Target: a volume per atom of 11.56 Å³ for Sc3CoBC3 (Cm), within 0.01 Å³. Setting: strain along [100] under uniaxial stress. Method: PBE in VASP. Calculations are available only at -1.5, -0.75, 0, +0.75 and +1.5 %.

The first run, at +0.75 %, gives 11.61 Å³. The current result is too high. It is known that stretching a crystal usually gives it more volume. The search therefore moves to 0 %, which gives 11.56 Å³. The tolerance is met, and the search ends here.